Crystals that contain sulfur: screening by band gap

Among 10 crystals that contain sulfur, one with a band gap of 2.276 eV within 0.090 eV is sought. WC calculations in GPAW treat one candidate at a time. Before these calculations, all structures had been relaxed with r2SCAN.

Candidates listed with their known mean atomic mass:

```
candidate      structure  mean atomic mass (u)
GeS2               I-42d                    46
Cu3AsS4            P-43m                    49
ScCuS2              P3m1                    43
Mg2Hg2Te3S          Pmm2                   108
Mg2TeS              P3m1                    52
CuCSN             P6_3mc                    30
MgCd6Hg5Te6S6       P31m                   111
ZnS               P6_3mc                    49
AgHgAsS3              Cc                    80
Ge3TeSeS            P3m1                    76
```

The candidates are crystals that contain sulfur. Earlier results for crystals that contain sulfur indicate that a higher mean atomic mass mostly comes with a smaller band gap, and this guides which candidate is tried.

First candidate: Ge3TeSeS, giving 0.442 eV. The result falls short of the target. Next is CuCSN, whose mean atomic mass is lower at 30 u, and it gives 2.259 eV. With this result the crystal meets the target of 2.276 eV, after two runs in all.